The aim is to find, among 9 crystals of three elements, one with a formation energy of -2.7911 eV/atom ± 0.0900 eV/atom. Candidates are calculated one by one with SevenNet-0+D3(BJ) in SevenNet 0.13.0. Known values of the mean atomic mass for all candidates:

```
candidate  structure  mean atomic mass (u)
PtSn2S6         C2/m                 69.43
ZnBe5O6           Cm                 17.20
Na5Li3F8      I4/mmm                 17.98
Mg2OsH6        Fm-3m                 27.21
Lu4P2O3        P-6m2                 89.98
Bi5SbTe6        P3m1                161.02
KTaO2       P6_3/mmc                 63.01
ScGaN2          P3m1                 35.67
LiTaO3          R-3c                 47.18
```

For crystals of three elements, a higher mean atomic mass mostly goes with a higher formation energy. The choice of candidate follows this. The first candidate is Lu4P2O3. Its formation energy comes out at -2.5031 eV/atom. The value is above the target, so we pick a lower mean atomic mass. KTaO2 has 63.01 u and gives -2.1894 eV/atom. The result for KTaO2 moved away from the target, against the rule of thumb. The mean atomic mass is not all that counts. The search continues. To bring the value down, a crystal with a lower mean atomic mass is chosen. This is ScGaN2 (35.67 u), which gives -1.1266 eV/atom. This goes against the rule of thumb: ScGaN2 moved the value away from the target. So the mean atomic mass alone does not decide it. We continue. To bring the value down, a crystal with a lower mean atomic mass is chosen. This is Na5Li3F8 (17.98 u), which gives -2.8228 eV/atom. This crystal matches the target. No further candidates are needed.